### Cd4HgTe5 (Imm2): lattice parameter a controlled by share of Te replaced by Se

The target is a lattice parameter a of 4.34 Å for Cd4HgTe5 (Imm2), to within 0.01 Å. The setting varied is share of Te replaced by Se, and each run uses PET-OMat-S+D3(BJ) in UPET 0.3.1. The data cover the settings 0, 40, 60, 80 and 100 % and no others.

The first run, at 60 %, gives 4.46 Å. This is too high. A single run does not show which way to go, so a second run is made at 100 %. It gives 4.34 Å. Here the result is close enough to 4.34 Å to fall within the tolerance, which ends the search.